We want the pressure that brings the volume per atom of TiAl (P4/mmm) to 14.49 Å³, allowing 0.04 Å³ either way. Calculations with LDA in SIESTA 5.4.2 settle this. The settings we can compute are limited to 0, 2, 4, 6 and 8 GPa.

We start at 0 GPa, which gives 15.37 Å³. The value so far is too high. Since pressure lowers the volume per atom, the next setting to try is 4 GPa, which gave 14.91 Å³.

A straight line through the last two runs reaches the target at about 7.7 GPa. The nearest available setting is 8 GPa, which gives 14.51 Å³. This is close enough to the target of 14.49 Å³, and the search ends after three runs.